I looked for a crystal among 12 crystals of space group P-43m whose isotopically pure lattice thermal conductivity at 300 K is 40 W/(m K), allowing 4 W/(m K) either way, using PBEsol in VASP 6.6.1 on one candidate at a time.

From earlier calculations I already have the transverse speed of sound for every candidate, listed below.

```
candidate	transverse speed of sound (km/s)
Hg4TeS3	1.34
Cd4TeSe3	1.61
Be4TeS3	4.11
Zn4SeS3	2.71
Si3C5	8.17
Al3BN4	6.62
Mg3HgSe4	1.79
Be4Te3S	3.10
Al3BAs4	3.49
In4BiP3	2.12
Al3BP4	4.82
Al3GaP4	4.12
```

The choice is guided by earlier results for crystals of space group P-43m, where a higher transverse speed of sound has mostly come with a higher isotopically pure lattice thermal conductivity at 300 K.

1. My first calculation is for Be4TeS3. The result is 55 W/(m K).
2. Too high, so I move to a lower transverse speed of sound and pick Al3BAs4 (3.49 km/s). The result is 62 W/(m K).
3. With Al3BAs4 the value went the wrong way, contrary to the rule of thumb. The transverse speed of sound alone does not decide it, and I go on. To bring the value down I go to a lower transverse speed of sound: Zn4SeS3 at 2.71 km/s gives 22 W/(m K).
4. Drawing a straight line through the two most recent results, the target corresponds to a transverse speed of sound of roughly 3.06 km/s. Of the candidates left, Be4Te3S (3.10 km/s) is nearest, and its result is 43 W/(m K).

This is the crystal I was looking for.